**Which strain along [001] under uniaxial stress gives the target density in BaTe (rock salt)**

Aim: find the strain along [001] under uniaxial stress at which BaTe (rock salt) has a density of 4.90 g/cm³, within 0.01 g/cm³. Method: MACE-MPA-0, run in MACE. No setting other than 0, +1.2, +2.4 and +3.6 % can be run.

Starting at 0 %, the value comes out at 4.95 g/cm³. +2.4 % is tried next because the value so far is too high and stretching a crystal usually lowers its density. The result is 4.86 g/cm³.

The last two runs, joined by a straight line, point to about +1.3 %. The run is made at +1.2 %, the nearest setting, and gives 4.91 g/cm³. That meets the target of 4.90 g/cm³ within the tolerance, so no further runs are needed.